## Search over biaxial strain in the (001) plane for a given mean nearest-neighbour distance of ZnHgS2 (Cm)

The aim is to find the biaxial strain in the (001) plane at which the mean nearest-neighbour distance of ZnHgS2 (Cm) reaches 2.382 Å, within 0.001 Å. This is determined from r2SCAN calculations in VASP. No runs can be made at settings other than -0.8, 0, +0.8 and +1.6 %.

At +1.6 %, the first calculation gives 2.399 Å. The value so far is too high. Since stretching a crystal usually moves its atoms apart, the next setting is +0.8 %, which gives 2.393 Å. The linear estimate from the last two runs is about -0.67 %. The closest setting that can be run is -0.8 %, and it gives 2.382 Å. The value falls inside the tolerance, which ends the search.

The table lists the runs above in the sequence in which they were made.

| strain (%) | mean nearest-neighbour distance (Å) |
|---|---|
| 1.6 | 2.399 |
| 0.8 | 2.393 |
| -0.8 | 2.382 |